# Screening crystals that contain aluminium by minimum direct gap

Using revPBE in SIESTA 5.4.2, we calculate the minimum direct gap of 14 crystals that contain aluminium one at a time until one reaches 1.668 eV, within 0.100 eV.

Earlier calculations give the formation energy of each candidate:

```json
[
  {"candidate": "MgAl2C2", "structure": "P-3m1", "formation energy (eV/atom)": -0.102},
  {"candidate": "Al3SbAs2", "structure": "Imm2", "formation energy (eV/atom)": -0.388},
  {"candidate": "AlGaIn4N6", "structure": "Cm", "formation energy (eV/atom)": -0.236},
  {"candidate": "LuTa2AlO8", "structure": "P2", "formation energy (eV/atom)": -2.912},
  {"candidate": "Al3As2P", "structure": "P3m1", "formation energy (eV/atom)": -0.554},
  {"candidate": "AlGa5As6", "structure": "Cm", "formation energy (eV/atom)": -0.389},
  {"candidate": "La2YAlO6", "structure": "Amm2", "formation energy (eV/atom)": -3.222},
  {"candidate": "ScAlAg2O4", "structure": "P-3m1", "formation energy (eV/atom)": -1.978},
  {"candidate": "ScAlCu2O4", "structure": "P-3m1", "formation energy (eV/atom)": -2.050},
  {"candidate": "Al3As2P", "structure": "Imm2", "formation energy (eV/atom)": -0.550},
  {"candidate": "Y3AlN4", "structure": "P-43m", "formation energy (eV/atom)": -1.363},
  {"candidate": "Al3Ga2As3P2", "structure": "R3m", "formation energy (eV/atom)": -0.481},
  {"candidate": "AlBiO3", "structure": "P6_3/mmc", "formation energy (eV/atom)": -1.745},
  {"candidate": "GaAlN2", "structure": "R-3m", "formation energy (eV/atom)": -0.597}
]
```

Earlier results for crystals that contain aluminium show that those with a higher formation energy mostly have a smaller minimum direct gap. We use this to guide the choice.

The first candidate is Al3As2P (P3m1). It gives 2.050 eV. Too high. A higher formation energy should help, so we try AlGaIn4N6 (-0.236 eV/atom) and get 0.345 eV. A straight line through the last two results puts the target at a formation energy of about -0.483 eV/atom. Of the candidates left, Al3Ga2As3P2 comes nearest (-0.481 eV/atom), and it gives 1.038 eV. We need a higher value, so we choose Al3As2P (Imm2), with a lower formation energy of -0.550 eV/atom. Its result is 1.746 eV. With this crystal the search is complete after four runs, since it is the one we are looking for.